We looked for a minimum direct gap of 0.49 eV, within 0.04 eV, among 9 crystals that contain nitrogen. One candidate at a time was calculated with RPBE in SIESTA 5.4.2. The calculations used structures that had previously been relaxed with PBE. Each candidate is listed below with its known mean atomic mass.

| candidate | structure | mean atomic mass (u) |
|---|---|---|
| Al3GaIn2N6 | P31m | 38.70 |
| Si3N4 | P31c | 20.04 |
| Zr3N4 | Fd-3m | 47.10 |
| GaInN2 | I-42d | 53.14 |
| GaInN2 | Pmn2_1 | 53.14 |
| GeSnN2 | Ima2 | 54.84 |
| Ga3InN4 | P3m1 | 47.50 |
| Al2Ga5N7 | R-3m | 35.76 |
| Sc5Al2N7 | R-3m | 26.91 |

Among crystals that contain nitrogen, a higher mean atomic mass mostly goes with a smaller minimum direct gap, according to earlier results. We use this to guide the search.

We started with Al2Ga5N7, which gave 1.47 eV. With the result above the target, we turned to Zr3N4, whose mean atomic mass of 47.10 u is higher. It yielded 0.80 eV. To lower the result, the next candidate needed a higher mean atomic mass. Ga3InN4, with 47.50 u, gave 0.72 eV. The value was too high. The next candidate, GaInN2 (I-42d), has a higher mean atomic mass of 53.14 u, and it gave 0.51 eV. It is therefore the crystal that was looked for. The search required four runs.